For Nb4AsP3 (Pmm2), the aim is a uniaxial stress of 1.72 GPa, within 0.40 GPa. The strain along [010] under uniaxial stress is varied, and each setting is calculated with PBEsol in VASP 6.6.1. Runs can be carried out at -1.5, -0.75, +0.75 and +1.5 %, and at no other setting.

The search begins at +1.5 %, which yields 3.51 GPa. Because more stretching needs more tensile stress, the search can respond to a value that is too high in a definite way. It continues with -0.75 %. That run gives -1.80 GPa. A linear estimate based on the two most recent runs gives about +0.74 %. The nearest setting available is +0.75 %, and the result there is 1.77 GPa. With this value the target is reached within the tolerance. The search is complete.